**Which of the crystals of space group P312 that contain oxygen has the wanted elastic constant C44**

Among 10 crystals of space group P312 that contain oxygen, we look for an elastic constant C44 of 33.4 GPa within 0.7 GPa. Candidates are run one after another, with PBEsol in VASP 6.6.1.

We already have the formation energy of every candidate from earlier calculations. The table shows them.

| candidate | formation energy (eV/atom) |
|---|---|
| SrMnWO6 | −2.3723 |
| SrMnTeO6 | −1.9305 |
| CaBiAsO6 | −1.6427 |
| SrMnSO6 | −1.8797 |
| BaTaSbO6 | −2.5038 |
| SrPtTeO6 | −1.5395 |
| CdMoSiO6 | −2.0571 |
| BaBiAsO6 | −1.6545 |
| GaBiTeO6 | −1.4677 |
| SrMnSeO6 | −1.7500 |

For crystals of space group P312 that contain oxygen, those with a higher formation energy mostly have a higher elastic constant C44. We use this to choose the next candidate.

For SrMnTeO6, the first candidate, the elastic constant C44 is 44.2 GPa. This is too high, so we pick a crystal with a lower formation energy: CdMoSiO6, at −2.0571 eV/atom. It gives 38.8 GPa. The value is above the target. We move to a lower formation energy and try SrMnWO6 (−2.3723 eV/atom), which gives 40.3 GPa. Against the rule of thumb, SrMnWO6 moves away from the target. The formation energy is not all that matters. Since the result is too high, the next candidate has a lower formation energy: BaTaSbO6, at −2.5038 eV/atom, giving 33.6 GPa. This crystal is the one we were looking for.